The task is to find the pressure at which W3MoS8 (Imm2) has a mean nearest-neighbour distance of 2.3884 Å, within 0.0009 Å, using MACE-MPA-0+D3(BJ) in MACE. The choice is limited to 0, 2, 4 and 8 GPa, since runs are possible only there.

Starting at 4 GPa, the value is 2.3967 Å.

So far the result is too high, and pressure usually brings the atoms closer together. The search therefore continues with 8 GPa, giving 2.3878 Å.

That lies close enough to the target of 2.3884 Å, and the search stops here.

Between the runs, exactly 2.3884 Å corresponds to about 7.73 GPa.